Using PBEsol as run in the unnamed plane-wave code, calculations are performed for BaSr3Sb2O (I4mm) at several values of the share of Sr replaced by Ca until its lattice parameter c lies within 0.020 Å of 17.465 Å. For this question, the available settings are 0, 33.3, 66.7 and 100 %. Runs at any setting in between cannot be made.

The initial run is made at 0 % and gives 17.608 Å. With the first run at an extreme setting and its value too high, all remaining choices lay on one side. Of these, 33.3 % was taken next. Its result was 17.463 Å.

This result lies close enough to the target, so no further runs are needed. If the results are interpolated, the setting for exactly 17.465 Å comes out at roughly 32.8 %.